The aim is to find, among 9 crystals of two elements, a crystal with a Fermi velocity of 5.952 ×10⁵ m/s within 0.100 ×10⁵ m/s. Candidates are calculated one after another with LDA in VASP. The structures used here come from an earlier relaxation with PBE+D3(BJ).

The known values of the mean atomic mass for all candidates are as follows.

| candidate | mean atomic mass (u) |
|---|---|
| NbSe2 (R3m) | 83.6 |
| TaS2 (R3m) | 81.7 |
| TiSe2 (CdI2 type) | 68.6 |
| VTe2 (CdI2 type) | 102.0 |
| TiTe2 (CdI2 type) | 101.0 |
| NbS2 (R3m) | 52.3 |
| TaS2 (R-3m) | 81.7 |
| WSe3 (ReO3 type) | 105.2 |
| VO2 (CdI2 type) | 27.6 |

Earlier results indicate that, for crystals of two elements, the Fermi velocity is mostly higher where the mean atomic mass is higher. The choice of candidates follows this pattern.

Calculating VTe2 first gives a Fermi velocity of 2.900 ×10⁵ m/s. Too low. A higher mean atomic mass should help, so WSe3 (105.2 u) comes next and yields 5.942 ×10⁵ m/s. That matches the target of 5.952 ×10⁵ m/s, so this is the crystal that was sought.